**Searching crystals of space group R3m for a target band gap**

One candidate at a time, PBE calculations in ABINIT give the band gap of 11 crystals of space group R3m, until one reaches 1.580 eV within 0.080 eV. Before these calculations, the crystal structures had been relaxed with PBEsol.

For every candidate, the mean atomic mass is known in advance:

| candidate | mean atomic mass (u) |
|---|---|
| ZnSnO2 | 54 |
| ZnPbSeS | 96 |
| Al4GaP5 | 33 |
| AlBN2 | 16 |
| SrCaNF | 40 |
| BePb3SeS3 | 101 |
| ZrVWC2 | 70 |
| AlInBiAs | 106 |
| Ge3SnTe2Se2 | 94 |
| HfNb3WC5 | 70 |
| MgSiN2 | 20 |

The choice of candidate follows a pattern seen earlier for crystals of space group R3m. Where the mean atomic mass is higher, the band gap is mostly smaller.

The calculation for AlInBiAs, the first candidate, gives 0.000 eV. The last value is too low. A lower mean atomic mass points to ZnSnO2, at 54 u, which gives 0.000 eV. This is too low, so a crystal with a lower mean atomic mass is next: AlBN2, with 16 u. It gives 3.170 eV. Based on a straight line through the last two values, the target lies at a mean atomic mass of approximately 35 u. The closest candidate not yet calculated is Al4GaP5, at 33 u, and its result is 1.530 eV. That settles the search: this crystal is the one wanted.